Runs with MACE-MPA-0 in MACE 0.3.16 search for the biaxial strain in the (001) plane that brings the strain normal to the plane of YAl3O6 (C2/m) to 0.98 %, within 0.10 %. The available settings are -1.5, -0.75, +0.75 and +1.5 %, and nothing in between can be run.

At +0.75 %, the first result is −0.50 %. Because a crystal that is stretched in a plane usually gets thinner across it, a value that is too low calls for a move toward −1.5 %. There the result is 1.02 %. This lies within the tolerance. Done in two runs. For exactly 0.98 %, interpolation between runs gives about −1.441 %.